### Search over biaxial strain in the (100) plane for the target mean nearest-neighbour distance of BaSrO4 (Cmmm)

This search looks for the biaxial strain in the (100) plane at which the mean nearest-neighbour distance of BaSrO4 (Cmmm) comes to 1.894 Å, within 0.001 Å, using MACE-MPA-0 in MACE 0.3.16. For this question, the workflow performs runs at -1, -0.5, 0, +0.5 and +1 % and at no intermediate setting.

Starting at 0 %, the calculation gives 1.881 Å. Because stretching a crystal usually moves its atoms apart, a result that is too low points to +1 % as the next setting. That run gives 1.894 Å. This value falls within the tolerance, and the search concludes.